The target is a strain normal to the plane of 0.4 % ± 0.1 % for CaVAsO6 (Cm). The required biaxial strain in the (001) plane is found from r2SCAN runs in VASP 6.6.1. Calculations are available only at -1, -0.5, +0.5 and +1 %.

At +0.5 %, the result is −0.3 %. Because a crystal that is stretched in a plane usually gets thinner across it, a value that is too low points to −0.5 %. It gives 0.4 %. This satisfies the tolerance, and the search is complete after two runs.